Which of 12 films that contain molybdenum has a surface energy of 3.14 J/m², within 0.06 J/m²? Surface energy is calculated for one candidate at a time with PBEsol in the unnamed code. Table: mean nearest-neighbour distance per candidate, from earlier calculations.

| candidate | crystal structure | film | mean nearest-neighbour distance (Å) |
|---|---|---|---|
| TiMoN(100) | Imma | 4.1 Å | 2.0083 |
| W5Mo2(100) | Fmmm | 7.9 Å | 2.5685 |
| TiAlMoC(11-20) | P-3m1 | 7.6 Å | 2.2020 |
| TaWMo3(010) | Cm | 4.5 Å | 2.5568 |
| WMoSi4(110) | Imma | 5.9 Å | 2.4249 |
| NiMoO4(110) | Cmcm | 14.1 Å | 1.7876 |
| WMoC(001) | P2_12_12 | 12.0 Å | 2.0715 |
| Ti2MoGe2(101) | P4/mbm | 12.3 Å | 2.5194 |
| RuMo(11-20) | WC type | 5.5 Å | 2.5656 |
| MoPbO4(001) | I4_1/a | 12.0 Å | 1.8942 |
| HfMoCN(11-20) | P3m1 | 4.5 Å | 2.0689 |
| TaWMo2(110) | Heusler | 4.5 Å | 2.5804 |

For films that contain molybdenum, earlier results indicate that the surface energy is mostly higher where the mean nearest-neighbour distance is larger. Candidates are selected accordingly. The search starts with WMoSi4(110), which gives 2.75 J/m². The result falls short of the target. The next choice, TaWMo3(010), has a larger mean nearest-neighbour distance of 2.5568 Å and gives 3.14 J/m². With 3.14 J/m², TaWMo3(010) meets the target of 3.14 J/m² after two runs.